For Si2Sn (I-4m2), the question was at which biaxial strain in the (001) plane its mean nearest-neighbour distance would equal 2.486 Å, to within 0.001 Å. Runs with GFN1-xTB in tblite were made to answer it. Only the settings -2.25, -1.5, -0.75 and 0 % were available for the runs.

Starting at 0 %, the first result was 2.502 Å.

The value so far was too high. Since stretching a crystal usually moves its atoms apart, the next run used -1.5 %, which gave 2.491 Å.

A linear estimate from the last two runs put the target at about -2.18 %, so the next run was made at the nearest available setting, -2.25 %. It gave 2.486 Å.

The search was therefore finished, having reached 2.486 Å within the tolerance.